The question is which strain along [010] under uniaxial stress brings the band gap of CrSBr (Pmmn) to 0.292 eV, within 0.004 eV. Calculations with PBE+D2 in Quantum ESPRESSO answer it. Structure relaxation used a different method: rVV10. The set of possible settings is limited to -3, -2, -1 and 0 %.

The first run, at -2 %, gives 0.265 eV. Too low. A probe at -3 % is needed to find the direction. It yields 0.291 eV. This is within the tolerance. The search ends.